**Search over the share of Ta replaced by Nb for a target formation energy of Ta3Al2W3 (R32)**

The aim is a formation energy of -0.1438 eV/atom for Ta3Al2W3 (R32), within 0.0007 eV/atom. The share of Ta replaced by Nb required is searched for with r2SCAN in VASP. Calculations are available for 0, 33.3, 66.7 and 100 % only.

Starting at 0 %, a value of -0.1379 eV/atom is obtained. A value that is too high was obtained in the first run, which used the extreme setting. Only one side is therefore left, and 66.7 % is run next, giving -0.1451 eV/atom. Since the target is bracketed by the runs at 0 % and 66.7 %, the next run is made at 33.3 %, between the two. It yields -0.1416 eV/atom. No setting meets the target. The neighbouring settings 33.3 % and 66.7 % give results on either side of -0.1438 eV/atom, but neither lies within the tolerance. The closer of the two is 66.7 %, with -0.1451 eV/atom. Linear interpolation between them reaches the target at about 54 %.